This section follows a search for the share of Fe replaced by Pd that gives FeCoNi (P3m1) a lattice parameter c of 6.101 Å, within 0.002 Å, the lattice parameter c being calculated with PBEsol in Quantum ESPRESSO. At our disposal are runs at the settings 0, 33.3, 66.7 and 100 % and at no others, and it is within this set that the answer has to be found.

Starting at 33.3 %, one obtains 6.106 Å. The value is above the target, and a single run leaves open which way to go. A further run is therefore made at 0 %, with the result 6.101 Å. That is close enough to 6.101 Å, so no further run is needed.